For Ta2CN (P4/nmm), the biaxial strain in the (100) plane is sought at which its mean nearest-neighbour distance comes to 2.128 Å, within 0.001 Å, by means of SevenNet-0 calculations performed with SevenNet. Calculations are available only at 0, +1, +2 and +3 %, so the answer can be given only in terms of these settings.

Starting at 0 %, the first run returns 2.119 Å.

It is established that stretching a crystal usually moves its atoms apart. As the value found up to this point is too low, the search continued at +2 %, where the calculation gave 2.128 Å.

This lies within the tolerance of the target, and the search therefore ends here.